### Which of the crystals that contain manganese has the wanted mean nearest-neighbour distance

The task is to find which of 9 crystals that contain manganese has a mean nearest-neighbour distance of 2.5329 Å, to within 0.0300 Å. We work through the candidates one by one. The calculations use PBEsol in GPAW.

The mean atomic mass of each candidate is already known. It is listed below.

```
candidate   structure  mean atomic mass (u)
MnFe2CoPt2     P4/mmm                   103
ScTaNb2Mn2       Imm2                    87
MnAg3            Pmm2                    95
CaMn2Ge2       I4/mmm                    59
TaMnAl10         P312                    42
Mn3GeC          Pm-3m                    50
MnBO3             R-3                    23
Cs2MnF6         Fm-3m                    48
MnBe2        P6_3/mmc                    24
```

For crystals that contain manganese, earlier results show that the mean atomic mass and the mean nearest-neighbour distance mostly rise together. So a higher mean atomic mass points to a larger mean nearest-neighbour distance. I chose candidates with this in mind.

We start with Mn3GeC. The result is 2.0325 Å.

Since the result is too low, we look for a higher mean atomic mass. ScTaNb2Mn2 has 87 u. Its result is 2.6335 Å.

This is too high. So we pick a crystal with a lower mean atomic mass: CaMn2Ge2, with 59 u. It gives 2.5363 Å.

With 2.5363 Å, CaMn2Ge2 meets the target. The search took three runs in total.